We want to find the biaxial strain in the (11-20) plane at which CdS (wurtzite) has a density of 4.727 g/cm³, to within 0.005 g/cm³, using Stillinger-Weber in LAMMPS. The settings open to us are 0, +0.5, +1 and +1.5 %, and no runs are possible in between.

Starting from 0 %, the result is 4.830 g/cm³. Our current value is too high. Physics points the way here: stretching a crystal usually lowers its density. Following that, we moved to +1 % and obtained 4.759 g/cm³. The linear estimate from the last two runs is about +1.45 %. The closest setting we can use is +1.5 %, which yields 4.727 g/cm³. With that, the result sits within the tolerance of the target, and the search closes after three runs.

The runs discussed so far are summarised below, from first to last.

```json
[
  {"strain (%)": 0, "density (g/cm³)": 4.830},
  {"strain (%)": 1, "density (g/cm³)": 4.759},
  {"strain (%)": 1.5, "density (g/cm³)": 4.727}
]
```